At which share of Li replaced by K does the lattice parameter a of LiBr (rock salt) come to 5.863 Å, within 0.060 Å? Calculations with PBE+D3 in SIESTA are used to answer this. Calculations are available only at the following settings: 0, 25, 50, 75 and 100 %.

The search begins at 50 %, which gives 6.186 Å. The value is too high. As a single run gives no direction, a second is made at 75 %, giving 6.433 Å.

On a straight line through the two latest runs, the target falls at about 17 %. At 25 %, the nearest setting, the value is 5.868 Å. As this falls within the tolerance, the search is complete.